### Determination of the biaxial strain in the (001) plane at which ZnCdTeSe (Pmm2) attains a specified phonon-limited hole mobility at 300 K in the strained plane

The aim is a phonon-limited hole mobility at 300 K in the strained plane of 136.4 cm²/(V s) (tolerance 3.0 cm²/(V s)) for ZnCdTeSe (Pmm2), to be reached by adjusting the biaxial strain in the (001) plane. All runs are carried out with VASP at the r2SCAN level. The mobility also draws on other calculations: HSE06 bands from VASP, and GGA electron–phonon couplings from Quantum ESPRESSO. No settings other than 0, +1, +2 and +3 % are available for runs.

The first run, at 0 %, gives 153.4 cm²/(V s). The first run was made at an extreme of the available settings, and the value obtained was too high. Only the settings on one side therefore remain, and +1 % is taken next. It gives 135.3 cm²/(V s).

With this result inside the tolerance, the search is complete after two runs. Interpolating between the runs, a value of exactly 136.4 cm²/(V s) is expected at about +0.94 %.